For K2AgWBr6 (Fm-3m), which pressure brings the density of states near the Fermi level to 1.025 states/eV per atom, give or take 0.007 states/eV per atom? We find out by running vdW-DF-C09 in SIESTA 5.4.2. Keep in mind that the runs are limited to 0, 1, 2 and 4 GPa.

At 0 GPa, the first result is 1.162 states/eV per atom. We started at the edge of the range and landed too high. From here the search can only go one way, so we try 2 GPa. This gives 1.088 states/eV per atom. A linear estimate from the last two points puts the target near 3.7 GPa, so we run at 4 GPa, the closest setting, and get 1.029 states/eV per atom. This lands close enough to 1.025 states/eV per atom, and we stop.